At what share of Zn replaced by Cd does the bulk modulus of ZnO (wurtzite) come to 100.41 GPa, within 2.00 GPa? This is settled by calculations with the unnamed code using r2SCAN. Because runs can be performed only at 0, 33.3, 50, 83.3 and 100 %, the discussion that follows is confined to these settings.

The first run, at 0 %, gives 150.14 GPa.

A value that is too high at the very end of the range leaves only the settings on one side to be tried, and the search accordingly moved to 50 %, where the result was 126.60 GPa.

Moving in the right direction without yet reaching the target, the search proceeds to 83.3 %, where the result is 112.37 GPa.

The last step went in the right direction but not far enough, so the next run is made further on, at 100 %, giving 100.37 GPa.

Since this meets the target of 100.41 GPa within the tolerance, the search ended here, having required four runs in all.